The aim was to find the pressure at which the lattice parameter c of TaNbSe5 (Amm2) reached 15.1333 Å, within 0.0090 Å. This was determined by calculations with PBEsol in VASP. At no setting other than 0, 0.5, 1 and 1.5 GPa was a run possible.

A first calculation at 0 GPa yielded 15.2602 Å.

It was known that pressure usually shortens the lattice parameters. As the value was too high, 0.5 GPa was chosen next, and it gave 15.1987 Å.

A straight line through the last two runs reached the target at about 1.03 GPa. The nearest available setting, 1 GPa, gave 15.1350 Å.

This met the tolerance, and the search stopped after three runs.